### Search for a given volume per atom in crystals of space group I-4m2

Target: a volume per atom of 12.3 Å³, within 0.6 Å³, among 10 crystals of space group I-4m2. Candidates are computed in turn with PBEsol in the unnamed code.

Below, the mean atomic mass of each candidate, known in advance.

```
candidate  mean atomic mass (u)
LiMgBN2                      14
BeS                          21
GeSb2Te4                    118
GaTl2As3                    117
InAs                         95
GaP                          50
BAs                          43
WS2                          83
SiGe5                        65
HgTe                        164
```

Earlier results for crystals of space group I-4m2 show that a higher mean atomic mass mostly goes with a larger volume per atom, which guides the choice. The search starts with GaTl2As3, which gives 27.5 Å³. The result is too high. Next comes LiMgBN2, whose mean atomic mass is lower (14 u). It gives 12.6 Å³. The result meets the target of 12.3 Å³, which ends the search with this crystal.